Of 8 crystals that contain scandium, one is sought whose effective hole mass is 0.33 mₑ, within 0.08 mₑ. Runs use LDA in GPAW, one candidate after another. Before these calculations, each structure was relaxed using PBEsol. From earlier calculations, the candidates have the following values of band gap.

| candidate | structure | band gap (eV) |
|---|---|---|
| ScInSi2O7 | C2 | 3.450 |
| Sc3InO6 | Cm | 3.485 |
| ScAuO2 | P6_3/mmc | 1.854 |
| RbMg4ScAs4 | P2/m | 0.349 |
| MgScSe2I | I-4m2 | 1.490 |
| ScInN2 | P3m1 | 1.198 |
| ScAl2InO6 | P-3m1 | 2.913 |
| ScAgO2 | P6_3/mmc | 2.229 |

Earlier results for crystals that contain scandium show that those with a larger band gap mostly have a larger effective hole mass. This guides the choice here, though the rule is drawn from crystals that contain scandium only. For ScAl2InO6, the first candidate, the effective hole mass is 1.57 mₑ. Too high. The next candidate should have a smaller band gap, so MgScSe2I (1.490 eV) is tried. It gives 1.17 mₑ. Above the target, so the search moves to a smaller band gap. RbMg4ScAs4, with 0.349 eV, gives 0.20 mₑ. The result falls short. Choosing a larger band gap leads to ScInN2 (1.198 eV), which gives 0.54 mₑ. Nothing suitable turned up in four runs. The guiding rule, applied to the results to date, places the band gap between 0.349 eV and 1.198 eV. No untested candidate lies in that interval. The closest value was that of RbMg4ScAs4, at 0.20 mₑ.